# Selecting from films with (10-10) faces that contain sulfur by electron affinity

Among 9 films with (10-10) faces that contain sulfur, one with an electron affinity of 4.14 eV, within 0.03 eV, is sought. Candidates are calculated one at a time with PBEsol in GPAW. For each candidate the mean nearest-neighbour distance is known from earlier calculations and appears in the following table.

```
candidate         crystal structure                     film  mean nearest-neighbour distance (Å)
Zn2TeS(10-10)                     –    7 Å, S at the surface                               2.3586
Al6SeC3S2(10-10)               P31m                   15.5 Å                               2.0260
Zn3S2O(10-10)                     –   10 Å, O at the surface                               2.1096
Sn2PbSe2S(10-10)              P-3m1                   10.9 Å                               2.7692
Pb6SeS5(10-10)                P-3m1                    7.3 Å                               2.7169
ZnS(10-10)                   P6_3mc                    7.6 Å                               2.2121
LiNbS2(10-10)              P6_3/mmc                    5.8 Å                               2.4297
Zn3SeS2(10-10)                    –  10 Å, Se at the surface                               2.3093
Zn3Se2S(10-10)                    –   10 Å, S at the surface                               2.3341
```

Among films with (10-10) faces that contain sulfur, a larger mean nearest-neighbour distance has mostly come with a larger electron affinity in earlier results, which guides the selection.

For LiNbS2(10-10), the first candidate, the electron affinity comes out as 4.51 eV. Too high. Moving to a smaller mean nearest-neighbour distance, the next candidate is ZnS(10-10) (2.2121 Å), which gives 4.14 eV. This crystal matches the target, and the search ends here.